Finding a crystal with a chosen bulk modulus among crystals of space group P-43m that contain arsenic

The bulk modulus should be 57 GPa, within 1 GPa. Candidates: 11 crystals of space group P-43m that contain arsenic, calculated in turn with PBE in GPAW.

Known formation energies of the candidates, from earlier calculations:

| candidate | formation energy (eV/atom) |
|---|---|
| Al4Sb3As | -0.23 |
| Al4As3P | -0.52 |
| Al4SbAs3 | -0.38 |
| Ga3AlAs4 | -0.38 |
| Li4Zn3CdAs4 | -0.50 |
| GaIn3As4 | -0.26 |
| Ga3InAs4 | -0.31 |
| Ga4SbAs3 | -0.28 |
| Ge3As4 | 0.00 |
| In4As3P | -0.25 |
| In4SbAs3 | -0.21 |

Among crystals of space group P-43m that contain arsenic, a higher formation energy has mostly gone with a lower bulk modulus in earlier results. The search uses this to pick candidates.

First candidate: Ga3AlAs4, bulk modulus 64 GPa.

Above target. Next is In4As3P, with a higher formation energy of -0.25 eV/atom: 52 GPa.

Linear estimate: target near formation energy -0.30 eV/atom. Ga3InAs4, at -0.31 eV/atom, is closest among those left and gives 59 GPa.

A linear estimate puts the target at a formation energy of about -0.29 eV/atom. Ga4SbAs3 comes nearest with -0.28 eV/atom and yields 57 GPa.

That is within the tolerance around the target of 57 GPa, so this crystal is the answer. The search took four runs.